An effective hole mass of 2.0 mₑ, within 0.1 mₑ, is sought among 10 crystals of two elements. For this purpose, the candidates are calculated individually with Quantum ESPRESSO at the PBE level.

For each candidate, the band gap has been obtained in earlier calculations. These values are collected in the table below.

| candidate | band gap (eV) |
|---|---|
| Si3N4 (P6_3/m) | 4.25 |
| AgCl (rock salt) | 0.92 |
| ZrO2 (Pbcn) | 4.25 |
| Rh2O3 (R-3c) | 0.55 |
| RuAs2 (Pnnm) | 0.46 |
| KS (P-62m) | 1.47 |
| InP (R-3m) | 0.44 |
| BP (wurtzite) | 1.08 |
| TiO2 (C2/m) | 2.77 |
| HfO2 (Pca2_1) | 4.42 |

Earlier results for crystals of two elements show that those with a larger band gap mostly have a larger effective hole mass. This was used to guide the choice of candidates.

The first candidate is Si3N4, for which an effective hole mass of 1.0 mₑ is obtained. As the value falls short of the target, a candidate with a larger band gap is chosen, namely HfO2 (4.42 eV), which yields 1.9 mₑ. This crystal is thus the one sought, and no further candidates were calculated. In total, two runs were made.